# Searching films that contain indium for a target ionisation energy

Which of 11 films that contain indium has an ionisation energy of 6.32 eV, within 0.05 eV? The ionisation energy is calculated for one candidate at a time with HSEsol in VASP. The structures were not relaxed with the method used here. They were relaxed with r2SCAN first. The table below gives the band gap of each candidate, taken from earlier calculations.

| candidate | crystal structure | film | band gap (eV) |
|---|---|---|---|
| YSc2InN4(100) | I4/mmm | 4.6 Å | 2.14 |
| GaIn4As5(100) | I-4 | 19.0 Å | 1.19 |
| Ga2In2SbAs3(010) | Cm | 4.2 Å | 2.10 |
| ScInO3(0001) | R-3 | 9.6 Å | 4.42 |
| InN(11-20) | wurtzite | 3.6 Å | 1.95 |
| AlInAs2(11-20) | P3m1 | 4.1 Å | 2.55 |
| GaIn2SbAs2(100) | Imm2 | 8.6 Å | 1.57 |
| InAs(11-20) | wurtzite | 4.3 Å | 2.43 |
| Al3In2P5(11-20) | R3m | 4.0 Å | 2.79 |
| Al4InSb4P(100) | I-4 | 14.4 Å | 0.89 |
| ScAl2InN4(11-20) | P3m1 | 6.6 Å | 2.64 |

Earlier results for films that contain indium show that a larger band gap mostly goes with a higher ionisation energy. This guides the choice among the candidates. The search starts with YSc2InN4(100), whose ionisation energy is 4.13 eV. Since this falls short of the target, the search moves to a larger band gap. ScInO3(0001) has 4.42 eV and gives 7.39 eV. This is above the target. A candidate with a smaller band gap is needed, and Al3In2P5(11-20) (2.79 eV) is chosen. It gives 6.29 eV. This crystal is the one sought. No further candidates need checking.